The search looks among 11 crystals of space group R3m for one with a minimum direct gap of 1.20 eV ± 0.08 eV. Candidates are calculated one by one with r2SCAN in VASP 6.6.1. Lattice parameters and atomic positions were fixed at the values from a PBEsol relaxation. The mean atomic mass of each candidate is already known and listed below.

<table>
<tr><th>candidate</th><th>mean atomic mass (u)</th></tr>
<tr><td>ScSbSe3</td><td>80.7</td></tr>
<tr><td>AlGaSbP</td><td>62.4</td></tr>
<tr><td>AlB4N5</td><td>14.0</td></tr>
<tr><td>Zn3Pb2SeS4</td><td>81.8</td></tr>
<tr><td>Y2Sc2GaN5</td><td>40.7</td></tr>
<tr><td>ZnSnSeS</td><td>73.8</td></tr>
<tr><td>SiSnC2</td><td>42.7</td></tr>
<tr><td>AlGa3Sb4</td><td>90.4</td></tr>
<tr><td>YSc2InN4</td><td>43.7</td></tr>
<tr><td>ScGaN2</td><td>35.7</td></tr>
<tr><td>Li3AgPCl</td><td>32.5</td></tr>
</table>

The search draws on a trend seen earlier for crystals of space group R3m: a higher mean atomic mass mostly comes with a smaller minimum direct gap.

First, ScSbSe3 is calculated. Its minimum direct gap is 0.94 eV.

To bring the value up, ZnSnSeS is chosen for its lower mean atomic mass of 73.8 u. It yields 1.20 eV.

The search therefore ends: this is the crystal sought.